This section searches 12 tin-doped crystals for a substitution energy of 1.2 eV, with a tolerance of 0.2 eV. Each candidate is calculated in turn with PET-OMAD-S using UPET 0.3.1.

Earlier calculations give the distance to the site's neighbours of each candidate, listed in the following table.

| candidate | crystal structure | defect | mean distance to neighbours (Å) |
|---|---|---|---|
| Ga3SbAs2 | P3m1 | Sn-doped, cell of 24 atoms | 2.58 |
| Hf2TiCN2 | I4mm | Sn-doped, cell of 30 atoms | 2.26 |
| Pt | fcc | Sn-doped, cell of 27 atoms | 2.78 |
| MgZnO2 | P3m1 | Sn-doped, cell of 36 atoms | 2.24 |
| CdGeAs2 | I-42d | Sn-doped, cell of 32 atoms | 2.60 |
| GaAlAs2 | P3m1 | Sn-doped, −0.8% biaxial strain in the (0001) plane, cell of 36 atoms | 2.60 |
| Al4Ga3As7 | R3m | Sn-doped, cell of 42 atoms | 2.61 |
| In6SbP5 | Cm | Sn-doped, cell of 36 atoms | 2.72 |
| Mo | bcc | Sn-doped, cell of 32 atoms | 2.78 |
| MoC | NiAs type | Sn-doped, cell of 36 atoms | 2.29 |
| Hf4CoIr3Sb4 | P-43m | Sn-doped, cell of 24 atoms | 2.93 |
| Nb2AlC | P6_3/mmc | Sn-doped, cell of 32 atoms | 3.00 |

Within tin-doped crystals, earlier results link a larger distance to the site's neighbours to a smaller value of substitution energy in most cases. The candidates are chosen accordingly.

The first candidate is Sn-doped Mo, with a substitution energy of 0.6 eV. Too low a value calls for a smaller distance to the site's neighbours, so Sn-doped In6SbP5 (2.72 Å) follows. It gives 1.3 eV. With this result the search for a crystal matching 1.2 eV is complete.